Out of 9 crystals that contain scandium, we want the one with a maximum zone-centre phonon frequency without LO shift of 153 cm⁻¹, within 30 cm⁻¹. Calculations use PET-OMAD-S in UPET and treat one candidate at a time. The table lists the mean atomic mass of the candidates, which is known in advance.

| candidate | structure | mean atomic mass (u) |
|---|---|---|
| Sc3B2N5 | I4/mmm | 22.65 |
| Sc4Ga3PN8 | Pm | 33.25 |
| ScGaInN3 | P-3m1 | 45.25 |
| Sc3AlBN5 | Cm | 24.27 |
| Sc5Nb | Pmm2 | 52.95 |
| ScPd | CsCl type | 75.69 |
| YScAl2N4 | C2/m | 30.48 |
| Sc2Al3Ga3N8 | Pm | 30.76 |
| Sc7InN8 | C2/m | 33.85 |

For crystals that contain scandium, earlier results suggest a simple rule: a higher mean atomic mass usually means a lower maximum zone-centre phonon frequency without LO shift. We let this rule steer the search. The first candidate is Sc7InN8, and its maximum zone-centre phonon frequency without LO shift comes out as 624 cm⁻¹. That is too high, so the next candidate has a higher mean atomic mass: Sc5Nb, with 52.95 u. It gives 228 cm⁻¹. The value exceeds the target. Next is ScPd, with a higher mean atomic mass, namely 75.69 u. The calculation gives 168 cm⁻¹. That makes it the crystal we set out to find.